A chosen density for V3Ni (Pm-3n), reached by varying the share of V replaced by Nb

The question is at what share of V replaced by Nb the density of V3Ni (Pm-3n) equals 7.36 g/cm³, give or take 0.08 g/cm³. Each run is an r2SCAN calculation in the unnamed code. Only a fixed set of settings can be run here: 0, 16.7, 66.7, 83.3 and 100 %.

The first run, at 66.7 %, gives 8.15 g/cm³. The value is above the target. To see which way the setting acts, we try 16.7 % and get 7.36 g/cm³. Good enough. The search is finished.